Among 8 crystals that contain sulfur, we look for one with an effective electron mass of 0.078 mₑ, within 0.010 mₑ. The effective electron mass is calculated for one candidate at a time with LDA in CP2K. The atomic positions and cell shapes come from an earlier relaxation with PBE+D3(BJ), a different method from the one used for the values themselves.

For each of the candidates, the minimum direct gap is known from previous calculations:

| candidate | structure | minimum direct gap (eV) |
|---|---|---|
| Al8Se5S3 | P3m1 | 2.07 |
| Ga3InSe3S | P3m1 | 0.54 |
| Al4TeSe2S | P3m1 | 1.07 |
| Sn2SeS3 | Pmc2_1 | 0.63 |
| In2SeS | P6_3mc | 0.32 |
| Al3Ga5Se6S2 | P3m1 | 0.81 |
| ZnGa2S4 | R-3m | 0.82 |
| SbSI | Pnma | 1.51 |

Among crystals that contain sulfur, a larger minimum direct gap has mostly gone together with a larger effective electron mass in earlier results, and the search makes use of this. The calculation for Al8Se5S3, the first candidate, gives 0.660 mₑ. The last result lies above the target, which calls for a smaller minimum direct gap. The candidate In2SeS, at 0.32 eV, yields 0.076 mₑ. This result is within the tolerance, and so this crystal is the answer to the search.